# Screening crystals that contain zinc for a target longitudinal speed of sound

The question is which of 9 crystals that contain zinc has a longitudinal speed of sound of 4.760 km/s, to within 0.100 km/s. The longitudinal speed of sound is calculated for one candidate at a time with HSE06 in the unnamed code.

Below, for each candidate, is its mean atomic mass, which is known beforehand.

```
candidate      structure  mean atomic mass (u)
Zn2AlAuTe4         I-42m                   108
ZnAl2SiAs4         I-42m                    56
ZnO             wurtzite                    41
ZnSiP2             P-4m2                    39
ZnAl2Te4           P-42m                    90
ZnS                  R3m                    49
Zn3Si2GeP6            C2                    43
Zn2Ni6C            Fm-3m                    55
MgZnSi2Sb2As2         C2                    67
```

The choice is steered by earlier results for crystals that contain zinc, in which mean atomic mass and longitudinal speed of sound mostly move in opposite directions, a higher mean atomic mass going with a lower longitudinal speed of sound. The first candidate is ZnSiP2, and its longitudinal speed of sound comes out as 7.068 km/s. Since that is too high, ZnAl2Te4 is run next for its higher mean atomic mass (90 u). It gives 3.694 km/s. A straight line through the last two results puts the target at a mean atomic mass of about 74 u. Of those left, MgZnSi2Sb2As2 (67 u) is nearest, and it gives 4.829 km/s. That matches the target of 4.760 km/s. Search closed after three runs.